Looking for the biaxial strain in the (0001) plane that gives TiFe2BiO6 (R3) a mean nearest-neighbour distance of 2.008 Å (within 0.001 Å). Using PBEsol in VASP. We can compute at 0, +1, +2 and +3 % and at no other settings.

Started at 0 %. Result: 1.984 Å.
So far the value is too low. We know that stretching a crystal usually moves its atoms apart. That points to +2 %, which gives 2.000 Å.
A line through the last two points hits the target near +3.0 %. Closest option is +3 %. Got 2.008 Å.
Close enough to 2.008 Å. Search done after three runs.